Question: which of the 10 films that contain germanium has an electron affinity of 4.18 eV, within 0.03 eV? The electron affinity is calculated with PBEsol in GPAW, one candidate at a time. The table lists the mean nearest-neighbour distance of each candidate as obtained in earlier calculations.

```
candidate          crystal structure    film  mean nearest-neighbour distance (Å)
Ge2SnTe2Se(11-20)               P3m1   8.4 Å                                 2.72
Ge2SnSe3(11-20)                 P3m1   8.0 Å                                 2.61
GeSnTeSe(110)                   P4mm  11.8 Å                                 2.67
Ge5C(11-20)                     P3m1   3.8 Å                                 2.16
Si2GeC(010)                       Cm   3.5 Å                                 1.94
GePbSeS(110)                  Pmn2_1   7.6 Å                                 2.61
Ge2TeS(11-20)                    R3m  10.0 Å                                 2.51
MgGeO3(100)                     C2/m   5.3 Å                                 1.87
ZrSiGe2O8(010)                  Cmmm   9.6 Å                                 1.83
SiGe2Pb(11-20)                   R3m   4.2 Å                                 2.47
```

Earlier results for films that contain germanium show that those with a larger mean nearest-neighbour distance mostly have a smaller electron affinity. This guides the choice among the candidates.

First, GePbSeS(110). Result: 3.66 eV.

Below the target, so the choice moves to a smaller mean nearest-neighbour distance. Ge5C(11-20) (2.16 Å) gives 4.32 eV.

The result exceeds the target. Next: SiGe2Pb(11-20), whose mean nearest-neighbour distance is larger (2.47 Å). Result: 4.43 eV.

With SiGe2Pb(11-20), the result moved away from the target. The rule of thumb fails here, so mean nearest-neighbour distance is not the only factor. The search continues. Since the last result is too high, the next candidate has a larger mean nearest-neighbour distance: Ge2TeS(11-20), at 2.51 Å, giving 4.18 eV.

This crystal is the one sought, and the search ends.